# Finding a crystal with a set surface energy among films with (11-20) faces

Which of these 10 films with (11-20) faces has a surface energy of 1.134 J/m², within 0.040 J/m²? To answer that, the candidates were calculated one at a time with HSE06 in the unnamed plane-wave code.

We already have the mean nearest-neighbour distance of each candidate from previous calculations. They are:

```
candidate          crystal structure    film  mean nearest-neighbour distance (Å)
CuScO2(11-20)                   R-3m   8.0 Å                               1.8822
Mg2CdHgTe4(11-20)               P3m1  11.4 Å                               2.7702
In2O3(11-20)                    R-3c  11.0 Å                               2.0923
CoAs2O6(11-20)                 P-31m   4.8 Å                               1.7552
Zn2Cd2SeS3(11-20)                R3m  10.0 Å                               2.3977
ZnAlPS(11-20)                    R3m  13.4 Å                               2.3080
BaMg2As2(11-20)                P-3m1   8.9 Å                               2.7498
ZrZnN2(11-20)                   P3m1   6.5 Å                               1.9455
CdSnO3(11-20)                    R3c  11.1 Å                               2.0528
MgTe(11-20)                NiAs type  12.5 Å                               2.8628
```

Earlier results for films with (11-20) faces show that those with a larger mean nearest-neighbour distance mostly have a lower surface energy. That gives a sensible way to choose which candidate to try.

I started with Zn2Cd2SeS3(11-20), which gives 0.364 J/m².

Too low, so the next choice is a crystal whose mean nearest-neighbour distance is smaller. That is CoAs2O6(11-20), at 1.7552 Å, and it comes out at 1.127 J/m².

This is close enough to the target of 1.134 J/m², so the search ends here, after two runs.